### Search over biaxial strain in the (0001) plane for a set volume per atom in Bi2TeI (R-3m)

This brief seeks the biaxial strain in the (0001) plane that brings the volume per atom of Bi2TeI (R-3m) to 37.45 Å³ within 0.03 Å³, using rev-vdW-DF2 in VASP. The choice of setting is confined to -2.4, -1.6, -0.8 and 0 %.

First run: 37.86 Å³ at 0 %.
Current value: too high. As stretching a crystal usually gives it more volume, the search turns to -0.8 %, which returns 37.68 Å³.
The straight line through the two most recent runs meets the target at about -1.82 %. At -1.6 %, the nearest setting, the result is 37.46 Å³.
That is close enough to 37.45 Å³, and the search finishes here.

Table of runs, in order of execution:

| strain (%) | volume per atom (Å³) |
|---|---|
| 0 | 37.86 |
| -0.8 | 37.68 |
| -1.6 | 37.46 |